Using PBEsol as run in Quantum ESPRESSO, calculations are performed for YAl2N3 (Cmc2_1) at several values of the strain along [010] under uniaxial stress until its transverse strain lies within 0.1 % of 0.6 %. For this question, the available settings are -2, -1, +1 and +2 %. Runs at any setting in between cannot be made.

Starting at -1 %, the calculation returns 0.3 %.

A crystal that is stretched in one direction usually shrinks across it, as is known from physics. With the current value too low, this fixes the side on which the next setting lies, and -2 % was therefore run. Its result was 0.7 %.

This is close enough to the target to end the search, which took two runs in total.